For In2CdGeO6 (P-6m2), the pressure giving a lattice parameter a of 3.457 Å (within 0.002 Å) is determined by a series of LDA runs in VASP. Calculations are available for 0, 2.5, 5, 7.5 and 10 GPa only.

A first run at 5 GPa gives 3.442 Å. It is known that pressure usually shortens the lattice parameters. As the current value is too low, 0 GPa is run next and gives 3.463 Å. A straight line through the last two runs reaches the target at about 1.4 GPa. The nearest available setting, 2.5 GPa, gives 3.452 Å. The search ends without a match. Between the adjacent settings 0 GPa and 2.5 GPa the target of 3.457 Å is crossed, but both results are outside the tolerance. The nearest is 2.5 GPa with 3.452 Å, and interpolation suggests about 1.4 GPa.